For K2BaSnO4 (C2/m), I searched for the share of K replaced by Na that gives a lattice parameter a of 3.409 Å, within 0.006 Å. The runs used PBEsol in VASP. I can only run it at 0, 25, 50, 75 and 100 %.

The first run, at 75 %, gives 3.396 Å. That is too low. One run doesn't show which way to go, so I made a second one at 25 %. It gives 3.445 Å.

Drawing a straight line through the last two points puts the target near 62 %. The nearest setting I can use is 50 %. It gives 3.424 Å. I ran out of settings to try. The target of 3.409 Å is bracketed by 50 % and 75 %, which sit next to each other. Neither result is close enough. The best available is 75 %, at 3.396 Å. Drawing a straight line between the two results, the target would fall at about 63 %.

The table below lists every run in the order it was done.

\begin{tabular}{lr}
\hline
share replaced (\%) & a (Å) \\
\hline
75 & 3.396 \\
25 & 3.445 \\
50 & 3.424 \\
\hline
\end{tabular}